## Computational search for a given maximum zone-centre phonon frequency without LO shift in crystals of space group Fm-3m

From a set of 13 crystals of space group Fm-3m, a crystal with a maximum zone-centre phonon frequency without LO shift of 141.4 cm⁻¹, within 20.0 cm⁻¹, is to be found by successive PET-OMat-S calculations with UPET.

For each candidate, the volume per atom obtained in earlier calculations is summarised in the table below.

```
candidate  volume per atom (Å³)
Na3As                     23.18
ZrFePb2O6                 13.49
SrFeRu2O6                 12.08
Ba2TaFeO6                 13.79
Ru3Si                     13.65
Mo3Si                     14.88
Cs2SnI6                   48.73
Ba2TiSnO6                 13.90
Ga7Mo                     16.44
LaNi2PbS6                 18.98
Li2AlInI6                 43.11
YCd3                      23.28
AlNi3                     11.30
```

Candidates are selected on the basis that, for crystals of space group Fm-3m, earlier results mostly link a larger volume per atom with a lower maximum zone-centre phonon frequency without LO shift.

The first candidate, ZrFePb2O6, yields a maximum zone-centre phonon frequency without LO shift of 680.4 cm⁻¹.

A larger volume per atom is sought next because the value is too high, and Cs2SnI6, with a volume per atom of 48.73 Å³, gives 147.2 cm⁻¹.

The target of 141.4 cm⁻¹ is thus met by this crystal, and no further candidates were examined.